The degree of spin polarisation near the Fermi level of 15 crystals of four elements is calculated one candidate after another with SCAN in VASP 6.6.1, until one is within 3.0 % of 51.3 %. The calculations used crystal structures relaxed with PBE.

The mean atomic mass of each candidate is already known and is listed below.

| candidate | mean atomic mass (u) |
|---|---|
| Ca2NbRuO6 (I4/m) | 37.0 |
| FeAgSeO (R3m) | 64.7 |
| Mn2FeCuSb2 (R3m) | 78.8 |
| Mn2NiCuSb2 (R3m) | 79.3 |
| Sr2RuSnO6 (C2/m) | 49.1 |
| MnFeNi3Pd3 (P-4m2) | 75.8 |
| MnCoNi3Pd3 (P-4m2) | 76.2 |
| La2ScFeO6 (P4/mmm) | 47.5 |
| Ti3Co3SiGe2 (P-62m) | 54.9 |
| LaTiAl2O6 (P-3m1) | 33.7 |
| Fe3GeS4O (P-6m2) | 42.7 |
| TiTaPb2O6 (P4/mmm) | 73.9 |
| FeCoNiPt (Pmmm) | 92.1 |
| MnFe3CoPd3 (Pmm2) | 75.1 |
| Mn2BiSbO6 (Cm) | 53.7 |

Among crystals of four elements, a higher mean atomic mass has mostly gone together with a lower degree of spin polarisation near the Fermi level in earlier results, and the choice was made accordingly.

The first calculation is for FeAgSeO and gives 56.9 %.

The value is above the target, and TiTaPb2O6, with a higher mean atomic mass of 73.9 u, is tried next. It gives 50.8 %.

This is the crystal being searched for, and the search ends after two runs.